# Mean nearest-neighbour distance of InN (wurtzite) as a function of pressure

The aim is to find the pressure at which the mean nearest-neighbour distance of InN (wurtzite) reaches 2.1137 Å, within 0.0040 Å. This is determined with r2SCAN+D3(BJ) calculations in VASP. Runs are available at 0, 5, 10, 15 and 20 GPa and at no intermediate or further settings.

At 15 GPa, the first calculation gives 2.0955 Å.
The result so far is too low. Since pressure usually brings the atoms closer together, the next run used 10 GPa, which gave 2.1134 Å.
The result is within the tolerance, which ends the search. In total, two runs were needed.